The aim is to find, among 12 films with (010) faces that contain oxygen, one with an electron affinity of 6.008 eV, to within 0.200 eV. The electron affinity is calculated with PBE in SIESTA 5.4.2, one candidate at a time. Each structure had first been relaxed with PBEsol.

Earlier calculations give the following band gap for each candidate.

| candidate | crystal structure | film | band gap (eV) |
|---|---|---|---|
| TaNbO5(010) | P2_1/m | 3.8 Å | 2.655 |
| NbVO5(010) | Cm | 5.5 Å | 1.711 |
| AlIn2Cu3O6(010) | C2/m | 14.2 Å | 0.409 |
| La3YO6(010) | Cm | 5.8 Å | 3.098 |
| SiGeO4(010) | Cmmm | 12.3 Å | 2.266 |
| Ga2SiGeO7(010) | Cm | 4.1 Å | 1.801 |
| LuTaO4(010) | P2/c | 5.4 Å | 4.643 |
| BaSrZn2S2O2(010) | Amm2 | 9.6 Å | 2.273 |
| LaTaO4(010) | Cmc2_1 | 14.7 Å | 3.248 |
| GeSnO4(010) | P2_1/c | 9.8 Å | 1.144 |
| ZrGeO4(010) | Cmmm | 13.4 Å | 1.193 |
| Ba2LaNbO6(010) | C2/m | 12.1 Å | 2.954 |

For films with (010) faces that contain oxygen, earlier data link a larger band gap to a smaller electron affinity in most cases, and this steers the selection. A first calculation, for LaTaO4(010), gives 2.831 eV. Below target. Next is ZrGeO4(010), whose band gap is smaller, at 1.193 eV. It returns 6.060 eV. This crystal is the one sought, and the search ends.